## Worked example: choosing from crystals of space group P2/c by minimum direct gap

The task is to find, among 9 crystals of space group P2/c, a crystal whose minimum direct gap is 3.825 eV within 0.040 eV. Each candidate is calculated in turn with PBE, using the unnamed plane-wave code.

For each candidate the formation energy has been calculated before, and the values are listed in the table.

```
candidate  formation energy (eV/atom)
ZrHfO4                        -3.4387
ZrSiO4                        -2.8246
TaInO4                        -2.3365
KSbSe2                        -0.7083
ZrGeO4                        -2.4004
MgWO4                         -2.4355
ScTaO4                        -3.1860
LuTaO4                        -3.2124
YTaO4                         -3.2615
```

For crystals of space group P2/c, earlier results indicate that the minimum direct gap is mostly smaller where the formation energy is higher. We let this steer the search. Take MgWO4 first. Its calculated minimum direct gap is 3.404 eV. That is too low, so we turn to a crystal with a lower formation energy: ScTaO4, whose formation energy is -3.1860 eV/atom. It gives 4.087 eV. From a linear estimate, a formation energy of about -2.8981 eV/atom should hit the target. Of the remaining crystals, ZrSiO4 is closest at -2.8246 eV/atom, and its result is 3.818 eV. The answer is ZrSiO4, which gives 3.818 eV. This took three runs.